Sought here is the pressure at which AlIn2AsP2 (P3m1) attains a band gap of 1.507 eV, within 0.010 eV, as calculated with HSE06@PBE in GPAW. Structural relaxation preceded the calculations and was done with PBE. For this search, the permitted settings are 0, 0.5, 1 and 2 GPa and no others.

The search begins at 2 GPa, which gives 1.709 eV.

A value that is too high, from a first run at an extreme setting, leaves settings on one side only. Next in line was 1 GPa, which gave 1.611 eV.

According to a straight line through the last two runs, about −0.06 GPa should meet the target. The run at 0 GPa, the closest setting, gives 1.505 eV.

With this, the search is complete after three runs.